Volume per atom of GeSb2Te3Se (Cm) as a function of biaxial strain in the (010) plane

Target: a volume per atom of 27.618 Å³ ± 0.060 Å³ for GeSb2Te3Se (Cm). Parameter varied: biaxial strain in the (010) plane. Method: LDA, CP2K. The protocol allows calculations at -3, -2, -1 and 0 % and at no intermediate or further settings.

An initial run at 0 % returns 28.422 Å³. The current result is too high. It is known that stretching a crystal usually gives it more volume, so the search moves to −1 %, where the value is 28.020 Å³. Drawing a straight line through the two latest results puts the target near −2.0 %, so the next run is at −2 %. It gives 27.642 Å³. This is within the tolerance, and the search ends.